A minimum direct gap of 6.4 eV, within 0.2 eV, is to be found among 13 crystals that contain silicon. Calculations with SCAN in VASP 6.6.1 are carried out for one candidate at a time. Prior to these calculations, the structures had been relaxed with r2SCAN. For all candidates the mean atomic mass is known in advance. The values are given in the following table.

| candidate | structure | mean atomic mass (u) |
|---|---|---|
| Si7Ge | Cm | 33.65 |
| SiGe6O8 | F-43m | 39.46 |
| HfSi3O8 | P2/m | 32.56 |
| HfSi2C3 | I-4m2 | 45.12 |
| SiO2 | P6_222 | 20.03 |
| SiGeO4 | P-3m1 | 27.45 |
| Si3GeO8 | P312 | 23.74 |
| Sc3Si2N3O4 | I-4m2 | 24.75 |
| SiC | wurtzite | 20.05 |
| Si3Ge12Sn | Pm | 67.16 |
| Ru4SiGe3 | R3 | 81.28 |
| Si5Ge3 | P3m1 | 44.79 |
| SiGePbO6 | P2 | 44.88 |

Earlier results for crystals that contain silicon show that those with a higher mean atomic mass mostly have a smaller minimum direct gap. This is used to guide the choice of candidates.

For the first candidate, Si3Ge12Sn, the calculation gives 0.2 eV. A crystal with a lower mean atomic mass is needed because the last value is too low. The choice falls on SiO2 (mean atomic mass 20.03 u), which gives 6.4 eV. This crystal is therefore the one that was sought, and the search ends.